Hunting for a particular formation energy among crystals that contain niobium

We look for a crystal with a formation energy of −0.9095 eV/atom, within 0.0400 eV/atom, among 11 crystals that contain niobium, calculating one candidate after another with PBE+D3(BJ) in GPAW. Previous calculations supply the mean nearest-neighbour distance of all the candidates, gathered in the table below.

\begin{tabular}{lr}
\hline
candidate & mean nearest-neighbour distance (Å) \\
\hline
NbV3Se4S4 (P3m1) & 2.43 \\
NbPt3Se4S4 (P3m1) & 2.49 \\
TaNbPdSe6 (Cm) & 2.53 \\
NbMoS4 (Pm) & 2.42 \\
Ti2NbWS8 (P-6m2) & 2.43 \\
NbSbP2Cl2 (P-6m2) & 2.66 \\
Nb2Mo2SeS7 (P3m1) & 2.44 \\
NbGaS4 (P2/m) & 2.42 \\
NaNbSb2O6 (P4mm) & 2.07 \\
NbReSeS3 (P3m1) & 2.44 \\
TiNbI8 (C2) & 2.69 \\
\hline
\end{tabular}

Earlier results for crystals that contain niobium show that those with a larger mean nearest-neighbour distance mostly have a higher formation energy as well, which helps to guide the choice.

For NbMoS4, the first crystal calculated, the formation energy is −1.0999 eV/atom. The result falls short, pointing to a crystal with a larger mean nearest-neighbour distance. We take NbPt3Se4S4, at 2.49 Å, and obtain −0.2411 eV/atom. That is too high, so the next candidate should have a smaller mean nearest-neighbour distance: NbV3Se4S4, with 2.43 Å. It gives −0.8897 eV/atom. This is the crystal being sought, so the search ends here.